A screen of crystals of three elements for a desired transverse speed of sound

Calculations with PET-MAD-S 1.6 in UPET 0.3.1 are used to search 14 crystals of three elements for one whose transverse speed of sound comes to 2.587 km/s, allowing a deviation of 0.080 km/s, with one candidate calculated at a time. The table below lists the candidates together with their mean atomic mass, which is already known.

| candidate | mean atomic mass (u) |
|---|---|
| LaSiGe (I-4m2) | 80 |
| La3ScC (Pm-3m) | 95 |
| ScAlN2 (R-3m) | 25 |
| ZrNbN2 (Fd-3m) | 53 |
| GaCuO2 (R-3m) | 41 |
| GaInN2 (P4/mmm) | 53 |
| Ga2SbAs (P-4m2) | 84 |
| Nb5VSn2 (P-4m2) | 94 |
| AlGa4Sb5 (I-4m2) | 91 |
| Rb2PtI6 (Fm-3m) | 125 |
| InWO4 (Cmmm) | 60 |
| ScInTe2 (R-3m) | 104 |
| HfTaAl4 (F-43m) | 78 |
| Al2In3P5 (R3m) | 55 |

For crystals of three elements, earlier results indicate that a higher mean atomic mass mostly comes with a lower transverse speed of sound. This relation is used to direct the search. The first candidate is GaCuO2, and its transverse speed of sound is calculated to be 3.288 km/s. Since this is too high, a crystal with a higher mean atomic mass is taken next: Al2In3P5, with a mean atomic mass of 55 u, which gives 3.021 km/s. A straight line through the last two results puts the target at a mean atomic mass of about 78 u. Among the remaining candidates, HfTaAl4 comes nearest, with 78 u, and it gives 3.667 km/s. This result for HfTaAl4 departs from the expected trend and moves away from the target, a sign that other factors besides the mean atomic mass play a part. The search is therefore continued. Because the value exceeds the target, ScInTe2 is tried next, since its mean atomic mass of 104 u is higher. It returns 2.088 km/s. The last two results, joined by a straight line, point to a mean atomic mass of about 96 u. The search therefore continues with La3ScC, whose mean atomic mass of 95 u is the closest among those left, and obtains 1.913 km/s. The outcome for La3ScC goes against the rule of thumb, since it lies further from the target, and so the mean atomic mass cannot be all that matters. The search carries on. With the value too low, the next choice is Ga2SbAs, which has a lower mean atomic mass of 84 u and gives 2.544 km/s. This crystal is therefore the one that was sought, and the search ends here.